We search 10 crystals that contain iodine for one with a band gap of 1.50 eV, within 0.20 eV, and calculate each candidate in turn with PBEsol in Quantum ESPRESSO.

The following table gives the formation energy of the candidates, taken from earlier calculations.

| candidate | formation energy (eV/atom) |
|---|---|
| K2PtI2Br2 (Cmmm) | -1.1467 |
| Ca6As2I2Br3Cl (P-4m2) | -1.8129 |
| CsSnI2Br (Pmmm) | -1.1733 |
| Pt2IN (P-4m2) | 0.5826 |
| Li4IBr3 (Pm-3m) | -1.5852 |
| CsRbI2 (P-3m1) | -1.6575 |
| FeBiI (Pmn2_1) | 0.0970 |
| RbGeI2Br (Cm) | -1.0389 |
| CsCuI3 (C222_1) | -0.8710 |
| Cs4IBr3 (Im-3m) | -1.8496 |

Earlier results for crystals that contain iodine show that those with a higher formation energy mostly have a smaller band gap. We use this to guide the choice.

1. We start with CsRbI2, which gives 3.79 eV.
2. Since the value is too high, we try RbGeI2Br, which has a higher formation energy (-1.0389 eV/atom). It gives 0.70 eV.
3. A straight line through the last two results puts the target at a formation energy of about -1.1991 eV/atom. Of the crystals left, CsSnI2Br comes nearest, with -1.1733 eV/atom. It gives 1.35 eV.

That hits the target: CsSnI2Br gives 1.35 eV, and the search ends after three runs.